At what biaxial strain in the (001) plane does the density of CoNi3Si3Ge (Pm) come to 6.45 g/cm³, within 0.01 g/cm³? Calculations with MACE-MPA-0 in MACE 0.3.16 will settle this. We should keep in mind that runs can only be made at the following settings: -2.4, -1.2, 0, +1.2 and +2.4 %.

Starting at −1.2 %, we find 6.67 g/cm³. The value so far is too high. Since stretching a crystal usually lowers its density, the next setting should lie on the side this indicates, and so we take 0 %, which gives 6.59 g/cm³. Treating the last two runs as lying on a straight line, the target falls at about +2.1 %. At +2.4 %, the nearest available setting, we find 6.45 g/cm³. The result is close enough to the target of 6.45 g/cm³, and no further runs are needed.